## Worked solution: matching the density of AlGa2N3 (Cmc2_1) by choice of strain along [010] under uniaxial stress

Question: for which strain along [010] under uniaxial stress is the density of AlGa2N3 (Cmc2_1) equal to 5.186 g/cm³, within 0.005 g/cm³? I settle it with calculations at the PBEsol level in VASP. For the calculations, I am limited to 0, +1.2, +2.4 and +3.6 %.

My first calculation is at 0 %, and the result is 5.217 g/cm³. The result is too high. I know that stretching a crystal usually lowers its density, so the next setting is +2.4 %. It gives 5.154 g/cm³. From the last two points, a straight line gives roughly +1.2 %. The closest setting I can use is +1.2 %, and it gives 5.186 g/cm³. With this I have met the target of 5.186 g/cm³ after three runs.

The following table gathers the runs in sequence, from the first to the last.

```
strain (%)  density (g/cm³)
0                     5.217
2.4                   5.154
1.2                   5.186
```